Which biaxial strain in the (001) plane gives the wanted minimum direct gap for LiAg3O2 (Ibam)

Target: a minimum direct gap of 0.772 eV for LiAg3O2 (Ibam), within 0.004 eV. The setting to vary is the biaxial strain in the (001) plane. All runs use PBE+D3(BJ) in CP2K 2026.2. The geometries were not relaxed in these runs. They had been relaxed with PBEsol before. The search is limited to 0, +0.75, +1.5 and +2.25 %. Runs cannot be made at any other setting.

The opening run uses +2.25 %. It yields 0.714 eV. The first run used the setting at one end of the range. Its value was too low. Only settings on one side remain. The next run uses +0.75 %. It gives 0.772 eV. This is within the tolerance. The search ends.